Among 9 crystals that contain tin, which one comes to a density of states near the Fermi level of 0.418 states/eV per atom, within 0.020 states/eV per atom? To find out, PBE+D3(BJ) calculations are run in VASP 6.6.1, one crystal at a time.

For every candidate the mean atomic mass is known in advance. It is given in the table below.

```
candidate   structure  mean atomic mass (u)
VSn2Te3Se3       P3m1                100.90
ZrTiSnSe6          Cm                 81.29
CoSnH3           Cmcm                 36.13
Nb2SnS6          C2/m                 55.21
MoSnTe2Se2       P3m1                104.63
TaSn2S6         P-3m1                 67.86
NbSnSe4         P-3m1                 87.92
SnTeS             R3m                 92.79
ZrSnSe2S2          Pm                 72.00
```

Earlier results for crystals that contain tin show that those with a higher mean atomic mass mostly have a higher density of states near the Fermi level. This guides the choice of the next candidate. First calculated: Nb2SnS6, giving 0.230 states/eV per atom. Below the target. Next is NbSnSe4, with a mean atomic mass of 87.92 u, which is higher. The calculation gives 0.379 states/eV per atom. A straight line through the last two results puts the target at a mean atomic mass of about 96.48 u. Of the crystals left, SnTeS (R3m) comes nearest, at 92.79 u, and gives 0.619 states/eV per atom. No crystal was found. Over three runs, the results narrowed the expected mean atomic mass to the range from 87.92 u to 92.79 u, and the rule used for the search points to the same range. None of the remaining candidates has a mean atomic mass there. NbSnSe4 came closest, with 0.379 states/eV per atom.